For AlGa2As3 (I-4m2), the goal is a strain normal to the plane of -2.326 %, with a tolerance of 0.200 %. The setting to vary is the biaxial strain in the (001) plane, and each run is a PET-OMat-S calculation in UPET 0.3.1. The available runs cover -2.4, -1.2, +1.2 and +2.4 % and nothing in between.

The search opens at -1.2 %, where the result is 1.032 %.

The value so far is too high. Since a crystal that is stretched in a plane usually gets thinner across it, the next setting to try is +1.2 %, which gives -1.095 %.

Treating the change between the last two runs as linear, we expect the target near +2.6 %. The run at +2.4 %, the nearest available, gives -2.204 %.

This result falls inside the tolerance, and the search stops here.